There are 14 crystals that contain gallium to choose from. We look for one with a minimum direct gap of 3.523 eV, within 0.200 eV. The minimum direct gap is calculated with r2SCAN in the unnamed code, one candidate at a time.

Previous calculations provide the volume per atom for all candidates. They are listed in the following table.

| candidate | volume per atom (Å³) |
|---|---|
| LaYSc8Ga2N12 (C2/m) | 12.13 |
| LuScGa6N8 (C2/m) | 10.31 |
| Al2GaAs2P (P3m1) | 22.03 |
| Ga2O3 (Pna2_1) | 10.15 |
| YSc4GaN6 (Cmmm) | 11.73 |
| Ga6AsN5 (P31m) | 12.86 |
| Al3GaO6 (R3) | 8.77 |
| ScGa2N3 (P3m1) | 12.38 |
| NbGaO4 (P-4m2) | 10.24 |
| Ga3Sb2P (Imm2) | 25.67 |
| Ga2O3 (Pbcn) | 9.38 |
| LuAl2GaO6 (R3) | 9.90 |
| YGa2BN4 (P3m1) | 11.59 |
| Al2Ga3Sb5 (Imm2) | 29.10 |

Among crystals that contain gallium, a larger volume per atom mostly goes with a smaller minimum direct gap. This is known from earlier results. It guides the choice of candidates.

1. The first candidate is YSc4GaN6. Its minimum direct gap comes out as 0.769 eV.
2. The result is below the target. The next candidate should have a smaller volume per atom. We take Ga2O3 (Pbcn), whose volume per atom is 9.38 Å³. It gives 3.415 eV.

The result is close enough to the target. This crystal is the answer.